## Tuning the lattice parameter a of Sr2ZrSnO6 (P4/mmm) through the pressure

Using UPET at the PET-OMat-S level, I search for the pressure that brings the lattice parameter a of Sr2ZrSnO6 (P4/mmm) to 4.0808 Å, with a tolerance of 0.0040 Å. Calculations were feasible at 0, 3, 6 and 9 GPa and at no other setting.

My first run, at 0 GPa, gives 4.1552 Å.

At this point my result was too high. It is known that pressure usually shortens the lattice parameters, so the next setting I chose was 3 GPa, and it yielded 4.1279 Å.

From a linear estimate based on the last two runs, I expect the target near 8.2 GPa. I run the closest available setting, 9 GPa, and obtain 4.0800 Å.

The result agrees with 4.0808 Å within the tolerance, which concluded the search. In total I made three runs.